Searching crystals of space group Cm that contain arsenic for a given band gap

Among 11 crystals of space group Cm that contain arsenic, we look for one with a band gap of 0.27 eV, within 0.05 eV, calculating each candidate separately with PBE+D3(BJ) in VASP. The crystal structures had been relaxed with PBE before these calculations.

The candidates and their known values of the mean atomic mass are given below.

```
candidate      mean atomic mass (u)
Al3Ga2As2P3                    46.3
Al4InAs2P3                     46.6
AlGa2In2As2P3                  63.9
Al2Ga2InAs5                    68.3
Ga2In3As2P3                    72.7
Al5Sb2As2P                     55.9
AlGa2InSb2As2                  84.3
Al2Ga2InAs2P3                  55.1
Al6Sb3AsP2                     55.3
Ga2In4Sb3As3                   99.1
Al2In4Sb3As3                   91.9
```

Earlier results for crystals of space group Cm that contain arsenic show that those with a higher mean atomic mass mostly have a smaller band gap. This guides the choice of candidates.

We start with Al2In4Sb3As3, which gives 0.00 eV. This is too low, so a crystal with a lower mean atomic mass is tried next: AlGa2InSb2As2, whose mean atomic mass is 84.3 u. It gives 0.00 eV. The result lies below the target. The next candidate therefore has a lower mean atomic mass: Ga2In3As2P3, at 72.7 u, which gives 0.16 eV. A linear estimate from the last two results places the target near a mean atomic mass of 64.7 u. The closest remaining candidate is AlGa2In2As2P3 (63.9 u), which yields 0.66 eV. Next comes Al2Ga2InAs5, whose mean atomic mass of 68.3 u is closest to the linear estimate of 70.8 u. Its result is 0.48 eV. The search ends here without a match. From the results so far and the rule that guided the search, the wanted crystal should have a mean atomic mass between 68.3 u and 72.7 u, but none of the untried candidates falls in that range. The closest result came from Ga2In3As2P3, at 0.16 eV.